Among 8 crystals that contain iodine, one with a minimum direct gap of 3.685 eV, within 0.100 eV, is to be found. Candidates are calculated one at a time with PBE in GPAW.

Earlier calculations give the following values of formation energy for the candidates.

```
candidate           formation energy (eV/atom)
Rb2Sr2I3Cl3 (Pmmm)                      −1.983
NaIO4 (F-43m)                           −0.255
ZnTl2I4 (P2_1)                          −0.767
RbGeI3 (P2_1/m)                         −0.929
InI (Cmcm)                              −0.582
Rb2Au2I3Cl3 (Fmm2)                      −0.927
K5ICl4 (P4/mmm)                         −1.782
CuAgIBr (R3m)                           −0.340
```

Earlier results for crystals that contain iodine show that those with a higher formation energy mostly have a smaller minimum direct gap. This was used to guide the choice.

InI is calculated first. Its minimum direct gap comes out as 1.376 eV. Too low. Next comes Rb2Sr2I3Cl3, whose formation energy is lower (−1.983 eV/atom). Result: 3.725 eV. The target of 3.685 eV is met by this crystal. The search is complete after two runs.